### Tuning the band gap of ScAlN2 (C2/m) by biaxial strain in the (010) plane

Target: a band gap of 0.736 eV for ScAlN2 (C2/m), within 0.006 eV. Parameter: biaxial strain in the (010) plane. Method: PBE in FLEUR. Geometry relaxation had been carried out with PBEsol and was not repeated here. Settings other than -1.6, -0.8, 0, +0.8 and +1.6 % cannot be run.

Run 1 at +1.6 % gives 0.802 eV.

Run 1 was made at an extreme setting. Its result exceeds the target, which leaves the settings on one side as the only candidates. +0.8 % follows and yields 0.791 eV.

Continuing in the same direction, a run at 0 % gives 0.768 eV.

A straight line through the last two points meets the target at about -1.11 %, so the next run is at -0.8 %, the nearest available setting. It gives 0.733 eV.

This is within the tolerance, and the search ends.